We want the biaxial strain in the (001) plane at which Hf2N (rutile) has a volume per atom of 15.5 Å³. A deviation of up to 0.1 Å³ is acceptable. The calculations use PBEsol in VASP 6.6.1. Only the settings -1, 0, +1 and +2 % are open to us.

The first run, at +1 %, gives 15.2 Å³.

So far the value is too low. We know that stretching a crystal usually gives it more volume. The search therefore moves to +2 %. The result is 15.5 Å³. That result is close enough to the target of 15.5 Å³. The search stops here.